This entry identifies which of 13 crystals that contain platinum has a Fermi velocity of 6.394 ×10⁵ m/s, within 0.100 ×10⁵ m/s. It calculates the Fermi velocity for one candidate at a time with PBE in Quantum ESPRESSO.

For each candidate, the volume per atom is already known from earlier calculations:

```
candidate,structure,volume per atom (Å³)
La2ZnPt,P4/mmm,25.6
TiZnPt2,Heusler,15.3
LiSc2Pt,Heusler,18.0
NiPdPt2,Pmmm,14.5
MnCoPtRu,P4mm,13.4
TaAl2Pt,I4/mmm,15.9
HfPt,CsCl type,18.5
PdPt,I4_1/amd,15.4
AgPt,P4/mmm,16.5
ZnPtGe2,P-3m1,18.7
NiPtSe2,P-3m1,17.3
NiAgPt2,P4/mmm,15.0
Cu2PtW,P4/mmm,14.1
```

Among crystals that contain platinum, a larger volume per atom mostly goes with a higher Fermi velocity, according to earlier results. The search uses this to choose candidates.

Starting with TaAl2Pt, the search obtains 3.444 ×10⁵ m/s. The result falls short of the target. The search moves to a larger volume per atom and takes ZnPtGe2 (18.7 Å³), which gives 7.499 ×10⁵ m/s. A straight line through the last two results reaches the target at a volume per atom near 17.9 Å³. Nearest among those left is LiSc2Pt (18.0 Å³), with a result of 2.342 ×10⁵ m/s. The value is too low, so HfPt, with a larger volume per atom of 18.5 Å³, comes next and gives 6.335 ×10⁵ m/s. The crystal therefore fits the target, which ends the search.